Using PBEsol in Quantum ESPRESSO, we vary the share of Ta replaced by Nb for Ta4N5 (I4/m) until its formation energy comes to −1.2894 eV/atom, within 0.0010 eV/atom. The set of possible settings is limited to 0, 25, 50, 75 and 100 %.

Starting at 0 %, we get −1.2948 eV/atom.

Starting from an extreme setting gave a value that is too low. That leaves settings on one side only, and the next run, with 25 %, gives −1.2942 eV/atom.

The last step went the right way but not far enough, so we go further, to 50 %. It gives −1.2890 eV/atom.

The result lies within the tolerance, and the search is done after three runs.